Determination of the biaxial strain in the (0001) plane at which Li3P (P6_3/mmc) attains a target density

For Li3P (P6_3/mmc), the biaxial strain in the (0001) plane giving a density of 1.47 g/cm³, with a tolerance of 0.01 g/cm³, was searched for. The calculations were carried out at the PBEsol level using GPAW. No runs can be carried out except at -2, -1, 0, +1 and +2 %.

The search was started at −2 %. The result was 1.53 g/cm³. So far the result is too high. It is known that stretching a crystal usually lowers its density. Accordingly, −1 % is chosen as the next setting, and 1.50 g/cm³ is obtained.

According to a straight line through the last two runs, the target lies at about 0.0 %. The closest setting available, 0 %, gave 1.47 g/cm³. The tolerance is met, and the search is concluded with three runs in total.